# Finding the biaxial strain in the (110) plane that gives LiNiO2 (P4/mmm) the wanted mean nearest-neighbour distance

At which biaxial strain in the (110) plane does the mean nearest-neighbour distance of LiNiO2 (P4/mmm) reach 1.977 Å, within 0.003 Å? Calculations with SevenNet-0 in SevenNet are used to find out. Only the settings -0.75, 0, +0.75 and +1.5 % can be computed.

Starting at 0 %, the calculation returns 1.954 Å. So far the result is too low. It is known that stretching a crystal usually moves its atoms apart. The search therefore moves to +1.5 %, which gives 1.983 Å. Between 0 % and +1.5 % the value crosses the target. A run at +0.75 %, within that interval, gives 1.968 Å. The search ends without a match. Settings +0.75 % and +1.5 % are neighbours, and their results bracket the target of 1.977 Å. Neither is within the tolerance. The nearest result is 1.983 Å, from +1.5 %. Linear interpolation places the target at about +1.20 %.